We look for the strain along [110] under uniaxial stress at which TiAl (P4/mmm) has a volume per atom of 15.979 Å³. A deviation of up to 0.007 Å³ is accepted. The calculations use r2SCAN+rVV10 in VASP. The available settings are limited to 0, +0.75, +1.5 and +2.25 %.

We begin with a run at +2.25 %. This gives 16.126 Å³. The last value was too high. It is known that stretching a crystal usually gives it more volume. We therefore try +1.5 %. With this setting the result is 16.077 Å³. A straight line through the last two runs reaches the target at about 0.00 %. The nearest available setting is 0 %. It gives 15.983 Å³. This value is close enough to 15.979 Å³. The search ends after three runs.

The following table collects every run described so far. The rows follow the order of the calculations.

| strain (%) | volume per atom (Å³) |
|---|---|
| 2.25 | 16.126 |
| 1.5 | 16.077 |
| 0 | 15.983 |